We looked for the strain along [0001] under uniaxial stress at which the transverse strain of Ga5As2P3 (R3m) comes to 0.401 %, allowing a tolerance of 0.030 %. Each run used CHGNet 0.3.0 in the chgnet package. Bear in mind that we can only look at -1, -0.5, +0.5 and +1 %, since those are the settings for which runs can be done here.

A first calculation at +0.5 % yields −0.148 %. The value so far is too low. Since a crystal that is stretched in one direction usually shrinks across it, the next setting to try is −0.5 %, which gives 0.173 %. From the last two runs, a linear estimate places the target at about −1.21 %. At −1 %, the closest available setting, the result is 0.395 %. That is close enough to the target of 0.401 %, and the search ends.